Which of 12 crystals of three elements has a band gap of 3.36 eV, within 0.10 eV? The band gap is calculated with HSE03 in VASP 6.6.1, one candidate at a time. Before these runs the structures were relaxed with a different method, HSE06. Before starting, the mean atomic mass of each crystal is available, as follows.

```
candidate         structure  mean atomic mass (u)
ScCuSe2                R-3m                 66.61
CuScO2                 R-3m                 35.12
AlGaRu                 Fdd2                 65.92
AlGa3Ru2                 C2                 73.05
Mg3ZnS4               P-43m                 33.32
Mg3ZnSe4              P-43m                 56.77
SrSnO3     cubic perovskite                 50.87
CaAg2S2               P-3m1                 63.99
AlWO4                  C2/m                 45.80
ScCuS2                 R-3m                 43.16
Al3GaRu2                 C2                 58.80
AlAgSe2               I-42d                 73.20
```

Within crystals of three elements, earlier results suggest that a higher mean atomic mass mostly means a smaller band gap. Candidates picked with that in mind.

First candidate: AlGa3Ru2, band gap 0.43 eV. Result below target. Next candidate CuScO2, whose mean atomic mass of 35.12 u is lower. It gives 3.41 eV. This is the crystal sought (target 3.36 eV). Search stopped after two runs.